**The change in volume per atom of Y3AlO6 (R3) as a function of pressure**

Using MACE-MPA-0 in MACE, I searched for the pressure that brings the change in volume per atom of Y3AlO6 (R3) to -3.883 %, within 0.300 %. Runs can be done at 3, 6, 9 and 12 GPa and at no other setting.

I began with a run at 3 GPa and got -1.965 %. My first run used a setting at one end of the available range, and its value was already too high. That left only the settings on one side, so I ran 9 GPa next, which gave -5.517 %. Drawing a straight line through the last two results, I expected the target near 6.2 GPa. The closest setting I could use was 6 GPa, which gave -3.793 %. Since this lies within the tolerance, no further runs were needed. The search took three runs in total.